Calculations with r2SCAN+rVV10, run in VASP, are used here to find the biaxial strain in the (10-10) plane that brings the mean nearest-neighbour distance of SiC (wurtzite) to 1.875 Å within 0.001 Å. Runs are possible at -1, -0.5, 0, +0.5 and +1 %, and at no other settings.

A first calculation is made at 0 %. It returns 1.881 Å. It is well established that stretching a crystal usually moves its atoms apart. Given that the current value is too high, -1 % is the natural next choice, and it yields 1.869 Å. Going by a straight line through the last two runs, the target should be near -0.50 %. The nearest setting, -0.5 %, produces 1.875 Å. That is within the tolerance, so the search ends after three runs.

All the runs mentioned so far appear in the table below, listed in the order in which they were made.

| strain (%) | mean nearest-neighbour distance (Å) |
|---|---|
| 0 | 1.881 |
| -1 | 1.869 |
| -0.5 | 1.875 |